## Biaxial strain in the (11-20) plane required for a given band gap in GaInAsP (P3m1)

The aim is the biaxial strain in the (11-20) plane giving GaInAsP (P3m1) a band gap of 0.32 eV, within 0.01 eV, found by PBE calculations in GPAW. Structures had previously been relaxed with PBEsol. The runs are restricted to -0.5, 0, +0.5 and +1 %.

At 0 % the result is 0.38 eV. As the value is too high and the trend unknown, a second run at +0.5 % yields 0.31 eV. The result matches the target of 0.32 eV within the tolerance, so the search ends after two runs. The exact target of 0.32 eV corresponds, by interpolation, to about +0.429 %.